Question: at which strain along [010] under uniaxial stress does the volume per atom of AlGa3Sb4 (Amm2) reach 28.774 Å³, within 0.030 Å³? Answered by calculations with PET-MAD-S 1.6 in UPET 0.3.1. Restriction: the setting is limited to -2, -1, 0, +1 and +2 %.

Starting at 0 %: 29.078 Å³. Result so far: too high. Known relation: stretching a crystal usually gives it more volume. Next setting accordingly: -1 %. Value: 28.937 Å³.

A straight line through the last two runs reaches the target at about -2.2 %. The nearest available setting is -2 %, which gives 28.787 Å³. The result lies within the tolerance around the target 28.774 Å³. The search stops after three runs.